Sought: the pressure that gives AlSb (zinc blende) a minimum direct gap of 2.49 eV, within 0.03 eV. All runs were made with r2SCAN in GPAW 26.7.0. No settings other than 0, 1.5, 3 and 4.5 GPa were considered in the calculations.

A first run is made at 0 GPa. It gives 2.07 eV. The extreme setting used first gave too low a value. Consequently, only the settings on one side were left to be tried, and the run with 1.5 GPa followed, yielding 2.29 eV. A linear estimate through the last two results gives about 2.9 GPa. The closest available setting, 3 GPa, is used next and yields 2.49 eV. The deviation from the target is within the tolerance. The search was therefore closed.